We want to find the biaxial strain in the (0001) plane at which Si3Ge (R3m) has a mean nearest-neighbour distance of 2.360 Å, give or take 0.002 Å. The runs use PBE in the unnamed plane-wave code. Calculations are possible at -2, -1, 0, +1 and +2 %, and at no other settings.

To begin, we calculate at 0 %. The result is 2.380 Å. We know that stretching a crystal usually moves its atoms apart. With the current value too high, the workflow steps to -1 % and obtains 2.372 Å.

From the last two runs, a linear estimate lands at about -2.5 %. The closest setting we have is -2 %. There the value is 2.361 Å. This meets the target within the tolerance. The search took three runs in total.